This section searches for the strain along the line at right angles to a shortest lattice vector under uniaxial stress that gives BiSbS3 (single layer) a band gap of 0.684 eV, within 0.005 eV, using PBEsol in FLEUR. Calculations are available only at the following settings: -1.5, -0.75, 0, +0.75 and +1.5 %.

The first run, at 0 %, gives 0.778 eV. The result lies above the target. A second run at +0.75 % is needed to find the direction, and it gives 0.732 eV.

A linear estimate based on the last two runs points to about +1.53 %. At +1.5 %, the closest setting available, we obtain 0.682 eV. Since this is close enough to 0.684 eV, within the tolerance, no further runs are needed. The search took three runs in total.